We want the pressure that brings the volume per atom of Li2TaNbO6 (R-3) to 10.982 Å³, with a tolerance of 0.030 Å³. To find it, we run calculations with SevenNet-0 in SevenNet at several settings. Keep in mind that results can be obtained for 0, 2, 4, 6 and 8 GPa only, so those are the settings we can check.

We start at 6 GPa. The result is 10.544 Å³. The value so far is too low. Since pressure lowers the volume per atom, the next setting should be 4 GPa. It gives 10.683 Å³.

Drawing a straight line through the last two points, we expect the target near -0.3 GPa. We run the closest setting, 0 GPa, and get 11.001 Å³. The result falls within the tolerance, so the search is finished after three runs.